Setting the minimum direct gap of YN (rock salt) through the biaxial strain in the (111) plane

For YN (rock salt), the biaxial strain in the (111) plane is sought at which the minimum direct gap comes to 0.985 eV within 0.005 eV. The runs use r2SCAN in the unnamed plane-wave code. Calculations are available only at the following settings: -1.5, -1, -0.5 and 0 %.

The run at -1.5 % comes first and gives 0.877 eV. Since the first run sat at the edge of the available settings and fell short, the next run uses -1 % from the remaining side. The result is 0.913 eV.

The last two runs, joined by a straight line, meet the target at about 0.00 %. The run at 0 %, the nearest available, gives 0.983 eV. The result meets the target of 0.985 eV within the tolerance, so no further run is needed. The search took three runs.